**A target mean nearest-neighbour distance among crystals that contain barium**

Among 11 crystals that contain barium, we look for one with a mean nearest-neighbour distance of 2.6059 Å, within 0.0300 Å. Each candidate is calculated in turn, using PBE in GPAW. As a guide, the following table lists the mean atomic mass of each candidate, which is known beforehand.

| candidate | mean atomic mass (u) |
|---|---|
| BaCu (P6_3/mmc) | 100.4 |
| Ba2TlCuO5 (P4/mmm) | 69.2 |
| BaSrZr2Se6 (P-6m2) | 88.1 |
| BaSrF4 (P4/mmm) | 50.2 |
| Ba5Al9 (R-3m) | 66.4 |
| BaZr2PbO6 (Pmm2) | 62.3 |
| Ba3CaCl4F4 (I4mm) | 55.8 |
| Ba6NaSc (P-6m2) | 111.5 |
| Ba2ScBiO6 (P4/mmm) | 62.5 |
| BaClF (P4/nmm) | 63.9 |
| Ba2S3 (I4_1md) | 74.2 |

For crystals that contain barium, previous results suggest that the mean nearest-neighbour distance is mostly larger where the mean atomic mass is higher. The choice is guided by this.

The first candidate is BaClF, with a mean nearest-neighbour distance of 2.8713 Å. The value exceeds the target, so we turn to a crystal with a lower mean atomic mass. For Ba3CaCl4F4, at 55.8 u, the result is 2.7121 Å. Fitting a straight line to the last two results gives a mean atomic mass of about 50.4 u for the target. The best match left is BaSrF4, with 50.2 u, and it gives 2.5960 Å. So this crystal is the answer, matching 2.6059 Å closely enough.